Finding the strain along [010] under uniaxial stress that gives Li2MnF5 (C2/c) a chosen volume per atom

The task is to find the strain along [010] under uniaxial stress at which the volume per atom of Li2MnF5 (C2/c) reaches 11.145 Å³, within 0.006 Å³. Calculations with CHGNet 0.3.0 in the chgnet package answer it. Only -1, 0, +1 and +2 % can be used. Other settings are not available for runs.

The first run is at 0 %. It gives 11.179 Å³. So far the result is too high. Since stretching a crystal usually gives it more volume, the search moves to -1 %. That run gives 11.148 Å³. That is close enough to 11.145 Å³. No further runs are needed.